Search among crystals of space group P6_3/mcm for a prescribed lattice parameter a

From a set of 10 crystals of space group P6_3/mcm, a crystal with a lattice parameter a of 6.2712 Å, within 0.0600 Å, is to be found by successive rev-vdW-DF2 calculations with VASP 6.6.1.

Known values of the mean atomic mass are given for all candidates in the following table.

| candidate | mean atomic mass (u) |
|---|---|
| Ga2InN3 | 49 |
| CoCl3 | 41 |
| B2SbN3 | 31 |
| FeCl3 | 41 |
| FeI3 | 109 |
| CoBr3 | 75 |
| HfCl3 | 71 |
| ScB2N3 | 18 |
| AlB2N3 | 15 |
| InB2N3 | 30 |

For crystals of space group P6_3/mcm, it is known from earlier results that the lattice parameter a is mostly larger where the mean atomic mass is higher. This relation is applied when candidates are chosen.

The first candidate, B2SbN3, yields a lattice parameter a of 4.9273 Å. The value falls short of the target, so a candidate with a higher mean atomic mass is chosen. For CoBr3 (75 u), 6.2812 Å is obtained. This crystal is therefore the one sought, and the search was ended after two runs.